At which share of Ga replaced by In does the band gap of Ga5As3P2 (Imm2) come to 0.971 eV, within 0.030 eV? This question is answered here with LAK calculations in VASP. The geometries were not relaxed as part of these calculations, but had been relaxed beforehand with PBEsol. Only the settings 0, 40, 60, 80 and 100 % were available for the runs.

The search begins at 0 %, where the result is 1.944 eV. Run one used an end setting and came out too high. That leaves settings on one side only. Next is 60 %, which gives 1.064 eV. Because the last step was in the right direction but too small, 80 % was tried next, further along, and it gives 1.050 eV. Since the last change moved the value the right way but not far enough, I went further to 100 %, where the result is 0.970 eV. As this falls within the allowed deviation from 0.971 eV, the search stopped here, having taken four runs in total.